Calculations with PBEsol (GPAW) were used to establish which strain along [001] under uniaxial stress brings the density of BaF2 (fluorite) to 5.020 g/cm³, with a tolerance of 0.004 g/cm³. Runs are restricted to -2.4, -1.2, 0, +1.2 and +2.4 %.

The first run, at -1.2 %, gives 4.995 g/cm³. So far the result is too low, and stretching a crystal usually lowers its density. The search therefore moves to -2.4 %, where the value is 5.018 g/cm³. That is close enough to 5.020 g/cm³, and the search concludes after two runs.